Finding the strain along [010] under uniaxial stress that gives Zr3GeO8 (Immm) a chosen transverse strain

We want the strain along [010] under uniaxial stress that brings the transverse strain of Zr3GeO8 (Immm) to 0.269 %. A deviation of up to 0.020 % is accepted. The runs use PET-MAD-S 1.6, in UPET. Runs are only possible at -2, -1, +1 and +2 %.

To begin, we take -1 %. This yields 0.125 %.

The result so far is too low. Physics gives a guide here: a crystal that is stretched in one direction usually shrinks across it. Following it, we choose -2 % and obtain 0.258 %.

This meets the target of 0.269 %. We stop here.